Which of 12 crystals that contain aluminium has a band gap of 0.7 eV, within 0.1 eV? The band gap is calculated with r2SCAN+D3(BJ) in the unnamed plane-wave code, one candidate at a time. Earlier calculations give the formation energy for each candidate, as listed below.

```
candidate,formation energy (eV/atom)
AlGaTe2 (P3m1),-0.43
Al2Bi2Te3S3 (Pm),-0.51
Al7As6P (R3),-0.62
Al2Se5 (C2/m),-0.67
Al8Se5S3 (P3m1),-0.90
AlGa2Tl3TeSe5 (Cm),-0.48
NbAlO4 (Pbcn),-3.10
AlGa2SbAs2 (P3m1),-0.34
YAl3O6 (R3),-3.42
Al5Mo (R32),-0.27
AlGa3InSb5 (R3m),-0.19
Zr3TiAl3Sn (Pm),-0.46
```

Among crystals that contain aluminium, a higher formation energy has mostly gone with a smaller band gap in earlier results. The search uses this as a guide.

1. First, NbAlO4 is calculated, giving 3.2 eV.
2. Since the result is too high, Al8Se5S3 is chosen for its higher formation energy (-0.90 eV/atom). It gives 1.5 eV.
3. Too high. Next comes AlGa2SbAs2, whose formation energy is higher at -0.34 eV/atom, and it gives 0.2 eV.
4. Drawing a straight line through the last two results points to a formation energy of about -0.56 eV/atom. Al2Bi2Te3S3, with -0.51 eV/atom, is nearest among those left and gives 0.7 eV.

The search is complete, since this crystal's result is within the tolerance.